This page records a search for the strain along [001] under uniaxial stress that brings the basal-plane product of resistivity and mean free path of LaCo2B2 (I4/mmm) to 15.798 ×10⁻¹⁶ Ω m² (tolerance 0.040 ×10⁻¹⁶ Ω m²), using r2SCAN as implemented in the unnamed code. The available settings are limited to 0, +1, +2 and +3 %.

Starting at 0 %, the calculation returns 16.428 ×10⁻¹⁶ Ω m². The value from the first run, taken at an end of the range, was too high. Since the search cannot go further in that direction, it proceeds to +1 %, where the value is 16.003 ×10⁻¹⁶ Ω m². The previous step approached the target without reaching it. A run further along, at +2 %, gives 15.783 ×10⁻¹⁶ Ω m². This agrees with the target of 15.798 ×10⁻¹⁶ Ω m² within the tolerance, and the search ends after three runs. Between the runs, interpolation gives about +1.93 % as the setting for precisely 15.798 ×10⁻¹⁶ Ω m².